# Finding the pressure that gives SnO2 (rutile) a chosen lattice parameter c

For SnO2 (rutile), a lattice parameter c of 3.164 Å is targeted, with a tolerance of 0.001 Å. The pressure is varied, and each setting is calculated with LDA in Quantum ESPRESSO. Each calculation must use one of the settings 0, 4, 8 and 12 GPa. Settings outside this list are not available.

Starting at 0 GPa, the calculation returns 3.195 Å. The last result was too high. The correction follows from the fact that pressure usually shortens the lattice parameters. The next run was made at 4 GPa. This gave 3.184 Å.

Following a straight line through the two latest results, the target should lie near 11.3 GPa. The run is made at 12 GPa and yields 3.165 Å. This result lies within the tolerance, so the search ends here.

For reference, the following table gathers the runs in their original order.

| pressure (GPa) | c (Å) |
|---|---|
| 0 | 3.195 |
| 4 | 3.184 |
| 12 | 3.165 |